The maximum zone-centre phonon frequency without LO shift of NbP (I4_1md) should reach 395.94 cm⁻¹ within 0.60 cm⁻¹. The pressure is varied to find the point. Method: PBEsol, program: VASP. The choice is limited to 0, 2, 4 and 6 GPa. Runs at other settings are not possible.

The first run is at 0 GPa. It gives 391.44 cm⁻¹. An extreme setting was used for the first run. The value it gave was too low. The search can only move one way from there. 4 GPa came next. It gave 400.22 cm⁻¹.

The last two points on a straight line give about 2.1 GPa for the target. The run goes to 2 GPa, the nearest option, and gives 395.93 cm⁻¹. The target was 395.94 cm⁻¹. This result is within the tolerance. No further runs are needed.